The aim is to find which of 10 crystals of space group P4/mmm has a Debye temperature of 353 K, to within 6 K. The Debye temperature is calculated for one candidate at a time with PBEsol in Quantum ESPRESSO.

The search is guided by the mean atomic mass, which is already known for all candidates:

```
candidate  mean atomic mass (u)
AlPt5P                   147.62
La2TeS                   109.37
AlCuPt2                  120.17
ZnPt                     130.23
La2PS                     85.21
ZnNi                      62.04
SrTiAl2O6                 28.54
Al2CuRh                   55.10
CuRh                      83.23
ZnPd                      85.90
```

The choice is guided by earlier results for crystals of space group P4/mmm, in which a higher mean atomic mass usually accompanies a lower Debye temperature.

1. First to be calculated is ZnPt, with a Debye temperature of 306 K.
2. This is too low, so a crystal with a lower mean atomic mass comes next: AlCuPt2, whose mean atomic mass is 120.17 u. It gives 355 K.

With this the search is complete after two runs: this is the crystal required.